The aim was to find the strain along [001] under uniaxial stress at which the mean nearest-neighbour distance of NaY2CuS4 (Cmcm) reached 2.540 Å, within 0.001 Å. Calculations with MACE-MPA-0+D3(BJ) in MACE were used. Runs were possible only at -0.75, 0, +0.75 and +1.5 %.

The first run, at −0.75 %, gave 2.534 Å.

The value so far was too low. Since stretching a crystal usually moves its atoms apart, the next run used +0.75 %, which gave 2.541 Å.

The search stopped at +0.75 %, where the result of 2.541 Å met the target.